### Search for the share of Al replaced by Ni that yields a target volume per atom in Al (fcc)

This search addresses the share of Al replaced by Ni at which Al (fcc) attains a volume per atom of 13.63 Å³ (tolerance 0.30 Å³), using Quantum ESPRESSO at the PBEsol level. Calculations were restricted to 0, 25, 50, 75 and 100 %.

At 100 %, a value of 10.37 Å³ is obtained. The value from the first run at an extreme setting was found to be too low, which left settings on one side only. 75 % was taken next and gave 10.88 Å³. Proceeding further in the same direction, a calculation at 50 % is performed and gives 11.72 Å³. The direction is confirmed but the distance is too short, so the next run is placed at 25 %. It results in 13.81 Å³. The tolerance is therefore satisfied, and the search was completed after four runs. By interpolating between the calculated points, a value of precisely 13.63 Å³ is expected near 27.2 %.